A target band gap among crystals of three elements

For a set of 11 crystals of three elements, the task is to find one with a band gap of 1.454 eV, within 0.100 eV. Candidates are calculated one by one with PW91 in GPAW. The calculations used crystal structures that had been relaxed beforehand with PBE. The following table gives the known mean atomic mass of each candidate.

| candidate | mean atomic mass (u) |
|---|---|
| Zn2GaNi (P4/mmm) | 64.79 |
| ZrTiO4 (I4_1/amd) | 33.85 |
| Hf2NbO6 (P-3m1) | 60.65 |
| Al2CS (R-3m) | 24.51 |
| ZrTiO4 (P2_1/c) | 33.85 |
| NbAlRu2 (P4/mmm) | 80.51 |
| Mg3Cd5O8 (Pm) | 47.68 |
| Ni8Si3Ge5 (Pm) | 57.31 |
| Mg3SeS2 (P3m1) | 36.00 |
| GaInO3 (C2/m) | 46.51 |
| HfSnS4 (Pc) | 70.91 |

The next candidate was chosen using a trend from earlier results for crystals of three elements: a higher mean atomic mass mostly goes with a smaller band gap. ZrTiO4 (P2_1/c) is calculated first, with a result of 2.046 eV. The value lies above the target. The next candidate, GaInO3, has a higher mean atomic mass of 46.51 u and gives 1.450 eV. This crystal is therefore the one the search was looking for.